Selection of a crystal with a target band gap from crystals of space group Cm

This section describes a search among 13 crystals of space group Cm for a band gap of 0.55 eV, with a tolerance of 0.09 eV. Calculations are performed with HSE06 in VASP, one candidate at a time. The crystal structures used here had been relaxed beforehand with r2SCAN. The mean atomic mass of each candidate is already known and is listed in the following table.

| candidate | mean atomic mass (u) |
|---|---|
| B3SbAsP | 43.3 |
| Ca2Fe2BrClO4 | 37.1 |
| Hf2Sn2TeS7 | 78.9 |
| NaGaHg2Se3S | 95.4 |
| LuNb2AlO8 | 43.0 |
| Ga3InSbAs3 | 83.8 |
| Ga2In4AsP5 | 69.0 |
| AlIn4As4P | 81.7 |
| GaIn4BN6 | 52.0 |
| AlGa6InN8 | 42.0 |
| Ge3Sb2Te3Se2S | 94.0 |
| Al2GaIn3N6 | 46.0 |
| Zn4TeSe2S | 72.4 |

Earlier results for crystals of space group Cm show that those with a higher mean atomic mass mostly have a smaller band gap. This is used to guide the choice of candidates.

As the first candidate, AlIn4As4P is calculated, and its band gap comes out as 0.96 eV.

The last result exceeds the target. A candidate with a higher mean atomic mass is therefore calculated: Ga3InSbAs3 (83.8 u), which yields 0.74 eV.

A higher mean atomic mass is sought in the next candidate because the last result lies above the target. This leads to Ge3Sb2Te3Se2S, with 94.0 u, which gives 0.64 eV.

The target is thereby met within the tolerance, and this crystal is taken as the one looked for.